The aim is to find the share of Ti replaced by Zr at which Ti2CN (Pmmm) attains a lattice parameter a of 3.003 Å, to within 0.001 Å. Calculations with GFN1-xTB in tblite provide the answer. Runs are available at 0, 4.17, 8.33 and 16.67 % and at no other settings.

The first run, at 16.67 %, gives 3.040 Å.

With the first run at the edge of the range and its value too high, every remaining candidate lies on one side. The search turns to 8.33 % and obtains 3.003 Å. This is within the tolerance of the target value, so the search ends.